Among 11 crystals of space group I4mm, a crystal is sought whose bulk modulus equals 95.4 GPa, within 6.0 GPa. Each candidate is calculated in turn with PET-OMat-S in UPET. Earlier calculations give the mean nearest-neighbour distance of each candidate, as listed below.

| candidate | mean nearest-neighbour distance (Å) |
|---|---|
| MnFe2CoNi6Pd6 | 2.54 |
| Cs2NiBrCl5 | 2.60 |
| AlCoNi | 2.46 |
| NdIrGe3 | 2.59 |
| LaGaNi2Si | 2.51 |
| Co3Ni2W2 | 2.51 |
| VW2Si3Ge3 | 2.61 |
| Al3NiRu | 2.53 |
| BaGa3Cu | 2.74 |
| CoNiCu | 2.46 |
| Sr4H4Br3Cl | 2.73 |

For crystals of space group I4mm, earlier results indicate that the bulk modulus is mostly lower where the mean nearest-neighbour distance is larger. This trend guides the choice.

The first candidate is Cs2NiBrCl5, with a calculated bulk modulus of 11.3 GPa. Since the result falls short of the target, the next candidate is AlCoNi, with a smaller mean nearest-neighbour distance of 2.46 Å. Its result is 161.2 GPa. The last two results, on a straight line, point to a mean nearest-neighbour distance near 2.52 Å. Among the candidates not yet calculated, Al3NiRu (2.53 Å) lies nearest and gives 157.8 GPa. The value is above the target. Moving to a larger mean nearest-neighbour distance, the search turns to NdIrGe3 (2.59 Å), which gives 97.7 GPa. In total four runs were needed to find the crystal that was looked for.